The task is to find the share of C replaced by P that brings the mean nearest-neighbour distance of TaC (rock salt) to 2.323 Å within 0.010 Å. To this end, calculations were performed with PET-OMat-S in UPET 0.3.1. It should be noted that results can be obtained only at 0, 25, 50, 75 and 100 %.

The initial run was made at 50 % and produced 2.402 Å. The result lies above the target. Since one run alone does not indicate the direction of change, a further calculation was performed at 100 %. It gave 2.529 Å. On a straight-line estimate through the last two results, the target lies at about 19 %. The next run was therefore made at 25 %, the nearest possible setting, and gave 2.325 Å. The tolerance is met, and the search is accordingly closed.